## Matching a set value of volume per atom in a screen of crystals of space group Fm-3m

The search concerned 11 crystals of space group Fm-3m. A volume per atom of 14.9 Å³, with a tolerance of 1.0 Å³, was to be found, and the candidates were calculated one at a time at the PBE+D3 level with CP2K. The mean atomic mass was available for every candidate in advance and is tabulated below.

```
candidate  mean atomic mass (u)
Li3Pb                     57.00
Rb2SnBr6                  85.45
Li3Ag                     32.17
Ba2SbPO6                  52.34
K2LuAgCl6                 57.37
Cs2SnI6                  127.33
Li3Cd                     33.31
Rb2SnI6                  116.78
Li3Mg                     11.28
Rb2SnCl6                  55.82
Li3Ga                     22.64
```

In earlier results for crystals of space group Fm-3m, candidates with a higher mean atomic mass mostly showed a larger volume per atom as well. The search is directed accordingly.

The first candidate was Rb2SnI6, for which a volume per atom of 45.5 Å³ was obtained. The value exceeds the target. Accordingly, Li3Ag, whose mean atomic mass is lower at 32.17 u, was calculated next and yielded 15.4 Å³. This crystal is therefore the one that was sought, and the search is ended.